### The biaxial strain in the (001) plane at which BaTiO3 (P4mm) reaches a target in-plane stress

The aim was to find the biaxial strain in the (001) plane that brings the in-plane stress of BaTiO3 (P4mm) to −2.954 GPa, within 0.600 GPa. The calculations used PBEsol in VASP 6.6.1. Runs can be performed at -2, -1, +1 and +2 %, and at no other setting.

At −2 %, the first calculation gave −6.161 GPa. So far the result is too low. It is known that more stretching needs more tensile stress. The search therefore moves to +1 %. There the value is 2.966 GPa. The last two runs define a straight line that meets the target at roughly −0.9 %. The nearest setting we could use was −1 %, and it gave −3.108 GPa. This lies within the tolerance of the target value. No further runs are needed.

All runs are collected in the following table in chronological order.

| strain (%) | in-plane stress (GPa) |
|---|---|
| −2 | −6.161 |
| 1 | 2.966 |
| −1 | −3.108 |